This search looked for the biaxial strain in the (001) plane that gave SiSn (C2/c) a volume per atom of 27.21 Å³, within 0.02 Å³. The volume per atom was calculated with MACE-MPA-0, using MACE 0.3.16. For this question, the available settings were -1, -0.5, 0, +0.5 and +1 %, and each run used one of these values.

The first run, at 0 %, gave 27.14 Å³. At this point the value was too low. From physics, stretching a crystal usually gives it more volume. Following this, +1 % was run next and gave 27.37 Å³. The last two runs, joined by a straight line, pointed to about +0.30 %. Since the nearest available setting was +0.5 %, the run was made there. It gave 27.26 Å³. No setting met the tolerance. Neighbouring settings 0 % and +0.5 % gave results on either side of 27.21 Å³, yet both were too far from it. Of the two, +0.5 % came closest with 27.26 Å³. Interpolating linearly between them gave an estimate of about +0.29 %.